Tuning the mean nearest-neighbour distance of GaIn4Sb5 (Imm2) by share of Sb replaced by As

The question is which share of Sb replaced by As gives GaIn4Sb5 (Imm2) a mean nearest-neighbour distance of 2.6770 Å, within 0.0100 Å. Runs at several settings with PET-OMat-S in UPET answer it. For reference, the available settings are 0, 40, 60, 80 and 100 %, and no others.

The first run, at 100 %, gives 2.6054 Å. Since the first run already used the outermost setting and fell short, only one side of the range is left to try. With 60 %, the value comes out at 2.6510 Å. A linear estimate based on the two most recent runs points to about 37 %. Running at the nearest setting, 40 %, gives 2.6751 Å. The value is now close enough to 2.6770 Å, and the search ends after three runs.